The task is to find the strain along [100] under uniaxial stress at which ZrHfSi2O8 (I-4m2) has a band gap of 4.65 eV, give or take 0.01 eV. We use PBEsol in GPAW and try one setting after another. For these calculations we started from crystal structures that had been relaxed with PBE. Only -1.2, 0, +1.2 and +2.4 % are available as settings for the runs, and any answer must be chosen from among them.

A first run at 0 % gives us 4.61 eV. So far the result is too low. With only one point we do not know which way the setting should move, so a second run at +2.4 % follows, giving 4.52 eV. From a linear estimate based on the latest two runs, the target should be reached at about -1.1 %. We choose -1.2 % as the nearest setting and obtain 4.65 eV. The result lies within the tolerance, which means the search is finished. Reaching 4.65 eV took three runs.